Selecting one of the crystals that contain oxygen by its effective hole mass

Which of 9 crystals that contain oxygen has an effective hole mass of 0.69 mₑ, within 0.10 mₑ? The effective hole mass is calculated for one candidate at a time with r2SCAN+rVV10 in VASP.

The table below lists the band gap of every candidate, taken from earlier calculations.

| candidate | structure | band gap (eV) |
|---|---|---|
| HgO | P3_121 | 1.345 |
| Li2SbPO6 | R-3 | 3.115 |
| RuO4 | P-43n | 2.580 |
| ZrSiO4 | I-4m2 | 3.776 |
| Pb2OF2 | C2/m | 3.113 |
| Ge4TeSeSO | Pm | 0.617 |
| LiInO2 | I4_1/amd | 2.555 |
| MgGe3Sn2O6 | Pmm2 | 0.926 |
| SrPbO2 | Pmc2_1 | 1.677 |

For crystals that contain oxygen, earlier results suggest that the effective hole mass is mostly larger where the band gap is larger. The choice of candidates follows this trend.

1. For the first candidate, ZrSiO4, the result is 4.40 mₑ.
2. The result is above the target. The next candidate, MgGe3Sn2O6, has a smaller band gap of 0.926 eV and gives 0.76 mₑ.

Since the value is within the tolerance, this crystal is the answer, and no further crystals need to be checked.